### Which of the crystals that contain titanium reaches a given density of states near the Fermi level

Using PBEsol in GPAW 26.7.0, we work through 10 crystals that contain titanium, one at a time, in search of a density of states near the Fermi level of 0.430 states/eV per atom within 0.020 states/eV per atom.

Earlier calculations give the mean nearest-neighbour distance of each candidate, as the following table lists.

```
candidate   structure  mean nearest-neighbour distance (Å)
CsTiSeO          Pmm2                                2.308
ZrTi2TaSi4         Pm                                2.503
TiPtIr2Si4         Pm                                2.426
TiCo2IrSi4         Pm                                2.402
Ti3SiO4          Imm2                                2.076
TiAu4            I4/m                                2.803
TiVSi4           F222                                2.489
TiTaAlC         P-3m1                                2.312
TiTaNb2C4       I-4m2                                2.187
TiW3             Cmmm                                2.719
```

Earlier results for crystals that contain titanium show that those with a larger mean nearest-neighbour distance mostly have a higher density of states near the Fermi level. This guides the choice of candidates.

The first candidate is TiW3, and its density of states near the Fermi level comes out as 0.766 states/eV per atom.

This is too high, so we turn to a crystal with a smaller mean nearest-neighbour distance: TiTaAlC, with 2.312 Å, which gives 0.275 states/eV per atom.

A straight line through the last two results puts the target at a mean nearest-neighbour distance of about 2.440 Å. Of the remaining candidates, TiPtIr2Si4 comes closest, with 2.426 Å, and gives 0.427 states/eV per atom.

The result matches the target within the tolerance, which identifies this crystal as the one sought.